Cs3ScV2O8 (P-3m1) and the share of Cs replaced by K needed for a target lattice parameter a

We look for the share of Cs replaced by K that brings the lattice parameter a of Cs3ScV2O8 (P-3m1) to 5.8976 Å, within 0.0080 Å, using CHGNet 0.3.0 calculations in the chgnet package. Each candidate setting must come from this list: 0, 33.3, 66.7 and 100 %.

The search opens at 0 % with a result of 6.0053 Å. No setting lies past the first one, and that first run gives a value that is too high. The search therefore turns to the remaining side and tries 66.7 %, which produces 5.8920 Å. The run at 66.7 %, with 5.8920 Å, meets the target of 5.8976 Å. The search takes two runs.